## Search for a target longitudinal speed of sound among crystals of space group P3m1

This section identifies which of 12 crystals of space group P3m1 has a longitudinal speed of sound of 5.306 km/s, within 0.070 km/s. The longitudinal speed of sound is calculated for one candidate at a time with PET-MAD-S 1.6 in UPET. The table below lists the mean nearest-neighbour distance of each candidate, taken from earlier calculations.

| candidate | mean nearest-neighbour distance (Å) |
|---|---|
| Al2InAsP2 | 2.4250 |
| Cu6TeSeS4 | 2.2580 |
| Al3B3Sb5P | 2.3225 |
| CuPtIrRu | 2.6323 |
| Mg5HgTe4Se2 | 2.6934 |
| AlGa7Sb4As4 | 2.5126 |
| In3Au7Sn2Bi3 | 2.8548 |
| AlWC2 | 1.9768 |
| ZnCdHgSe3 | 2.5602 |
| MgZn2Cd3S6 | 2.4217 |
| In6SbAs3N2 | 2.4144 |
| VGe2B | 2.1982 |

In earlier work on crystals of space group P3m1, crystals with a larger mean nearest-neighbour distance were mostly found to have a lower longitudinal speed of sound. The search uses this tendency to select candidates.

For the first candidate, In3Au7Sn2Bi3, the calculation gives 2.424 km/s. Since the result is too low, VGe2B is chosen next for its smaller mean nearest-neighbour distance (2.1982 Å). Its calculation yields 4.614 km/s. Joining the two latest results by a straight line gives a mean nearest-neighbour distance of roughly 1.9907 Å for the target. Among those left, AlWC2 (1.9768 Å) is nearest, and its result is 5.304 km/s. This crystal thus meets the target of 5.306 km/s within the tolerance and ends the search after three runs.